Calculations with rev-vdW-DF2 in CP2K were used to determine the biaxial strain in the (100) plane for which HfRh3Ir3As4 (Amm2) reaches a strain normal to the plane of 1.4 %, within 0.3 %. The available runs are restricted to -2, -1, +1 and +2 %, and intermediate settings were not computed.

The first run, at +2 %, gives -2.8 %. So far the result is too low. Because a crystal that is stretched in a plane usually gets thinner across it, the search continued with +1 % and obtained -1.4 %. From a straight line through the two latest points, the target should lie at about -1.0 %. The closest setting, -1 %, gives 1.3 %. That is close enough to the target, 1.4 %, and the search stops here after three runs.